Among 12 crystals that contain molybdenum, which one has a density of 8.571 g/cm³, within 0.200 g/cm³? PBE+D3(BJ) calculations in GPAW 26.7.0 are run for one candidate at a time.

For every candidate, the mean atomic mass is already known. It is listed below.

```
candidate            mean atomic mass (u)
Ti2NbMoS8 (P-6m2)                    45.1
TaV2MoS8 (P-6m2)                     52.9
Nb2Mo2TeSe6S (P3m1)                  84.3
PtMoTe2S2 (P-6m2)                   101.7
W2Mo2Te5Se3 (Pm)                    119.5
MoSnS4 (P2_1/m)                      57.1
ReWMoS6 (Cm)                         73.2
ReW2MoSe8 (Pm)                      106.8
MoTeSe (R3m)                        100.8
ReMoSe4 (P-3m1)                      99.7
Re2Mo2Se3S5 (Pm)                     80.1
W2Mo2SeS7 (P3m1)                     71.9
```

Trend for crystals that contain molybdenum: higher mean atomic mass, mostly higher density. Used to guide the search. W2Mo2SeS7 is calculated first. It gives 6.783 g/cm³. This is too low. The next candidate is ReMoSe4, whose mean atomic mass is higher, at 99.7 u. It gives 8.531 g/cm³. This crystal meets the target. Done.